Finding the strain along [001] under uniaxial stress at which Al3As2P (I-4m2) attains a chosen band gap

At what strain along [001] under uniaxial stress does Al3As2P (I-4m2) reach a band gap of 1.331 eV, within 0.007 eV? I addressed this with a series of PBEsol calculations in FLEUR. The structures used here had been relaxed with PBE in advance. Calculations can be carried out only at the following settings: 0, +1.2, +2.4 and +3.6 %.

I started the search at 0 %, which gave 1.376 eV. Starting from an extreme setting gave a value that was too high. With every remaining setting on one side, +1.2 % was tried next, and the result was 1.330 eV. The result agrees with the target within the tolerance, and the search was complete after two runs. From the runs performed, I estimate that exactly 1.331 eV corresponds to about +1.17 %.